### Screening of crystals that contain osmium by density

Target: density of 9.6 g/cm³, within 0.4 g/cm³, among 13 crystals that contain osmium. Method PBE, program VASP, one candidate per run. For every candidate the mean atomic mass is known beforehand. It is given below.

| candidate | structure | mean atomic mass (u) |
|---|---|---|
| NaOs2H6 | Immm | 45.50 |
| Os2C3 | P-3m1 | 83.30 |
| NiOs | P4/mmm | 124.46 |
| HfOs3 | Cu3Au type | 187.29 |
| Na4Os | P-43m | 56.44 |
| RuOs2 | I4_1/amd | 160.51 |
| Os2N | Pn-3m | 131.49 |
| ZnOs2 | P6/mmm | 148.61 |
| NaOs3F | Pm-3m | 122.54 |
| OsTe | P4/mmm | 158.91 |
| Os2I | Pn-3m | 169.12 |
| HgOs | CsCl type | 195.41 |
| CaOs3 | I4/mmm | 152.69 |

For crystals that contain osmium, a higher mean atomic mass has mostly been found together with a higher density in earlier results. The next candidate was selected on this basis. First run, Os2C3: density 13.1 g/cm³. Above target, hence a candidate with a lower mean atomic mass: NaOs2H6 (mean atomic mass 45.50 u) gives 9.9 g/cm³. With this result the search ends, since this crystal is the one being looked for.